Search among crystals of space group Cm that contain sulfur for a wanted mean nearest-neighbour distance

Calculations with Stillinger-Weber (LAMMPS) were run on one candidate after the other to find which of 14 crystals of space group Cm that contain sulfur has a mean nearest-neighbour distance of 2.483 Å, with a tolerance of 0.010 Å. Each candidate's mean atomic mass, known before the search, is shown below.

| candidate | mean atomic mass (u) |
|---|---|
| Cd6SeS5 | 76 |
| Zn3CdHg2Se3S3 | 87 |
| Zn5CdS6 | 53 |
| Zn6Cd2SeS7 | 58 |
| Zn4CdSeS4 | 58 |
| Zn4Se3S | 66 |
| Cd3HgS4 | 83 |
| ZnCd4S5 | 68 |
| ZnCd5SeS5 | 72 |
| Zn3CdS4 | 55 |
| Zn5HgSe2S4 | 68 |
| Hg7Te5S2 | 150 |
| Zn2CdHgS4 | 72 |
| Cd6Te4SeS | 108 |

For crystals of space group Cm that contain sulfur, earlier results indicate that the mean nearest-neighbour distance is mostly larger where the mean atomic mass is higher. This relation was used to choose candidates.

Calculation starts with Zn6Cd2SeS7, which gives 2.374 Å.

Since the value falls short, a candidate with a higher mean atomic mass comes next. That is Cd3HgS4 (83 u), which gives 2.528 Å.

A straight line through the last two results puts the target at a mean atomic mass of about 76 u. Of the remaining candidates, Cd6SeS5 comes nearest (76 u) and gives 2.532 Å.

The result for Cd6SeS5 moved away from the target, contrary to the rule of thumb, so the mean atomic mass is evidently not all that counts. As the value is above the target, Zn4Se3S is chosen next for its lower mean atomic mass of 66 u, and it gives 2.407 Å.

Since the value is below the target, the next choice is ZnCd5SeS5, whose mean atomic mass is higher at 72 u. The result is 2.478 Å.

Because this result lies within the tolerance, this crystal is the one sought, identified after five runs.